## The share of In replaced by Al at which GaIn3N4 (Cm) has the wanted volume per atom

Goal: find the share of In replaced by Al at which GaIn3N4 (Cm) has a volume per atom of 11.36 Å³ (±0.30 Å³). All runs used PBE in VASP. Runs are only available at 0, 33.3, 66.7 and 100 %.

I started at 66.7 % and got 12.18 Å³. That is too high, and one run doesn't tell which way to go, so I tried 0 %: 14.96 Å³.

A linear estimate from the last two runs points to about 86 %, so I ran the nearest setting, 100 %: 10.91 Å³. No setting reaches 11.36 Å³ within the tolerance. 66.7 % and 100 % are neighbours and bracket it, but both miss. The closest is 100 % with 10.91 Å³, and a straight line between the two results crosses 11.36 Å³ at about 88 %.